The aim is to locate the thickness of a film with (001) faces for which the minimum direct gap of AlN (rock salt) comes to 3.840 eV within 0.004 eV, using r2SCAN in VASP. These calculations start from structures that had already been relaxed with PBEsol. Keep in mind that the available settings are limited to 6.1, 8.1, 10.1 and 12.2 Å.

At 12.2 Å, the first result is 3.846 eV. The first run used the setting at the very end of the range, and its result was too high, so the search continued with the settings on the only side left, beginning with 10.1 Å. It gave 3.837 eV. That meets the target within the tolerance, so we can stop here.